### Target volume per atom for ZrNbSi2 (Pmmm): search over pressure

At which pressure does the volume per atom of ZrNbSi2 (Pmmm) reach 16.48 Å³, within 0.05 Å³? Calculations with PET-OMAD-S in UPET answer this. The available settings are 0, 2.5, 5, 7.5 and 10 GPa. Runs at other settings are not possible.

At 2.5 GPa, the first calculation gives 16.19 Å³. It is known that pressure lowers the volume per atom. As the value so far is too low, 0 GPa is chosen next and yields 16.45 Å³. The result lies within the tolerance of the target, and the search stops after two runs.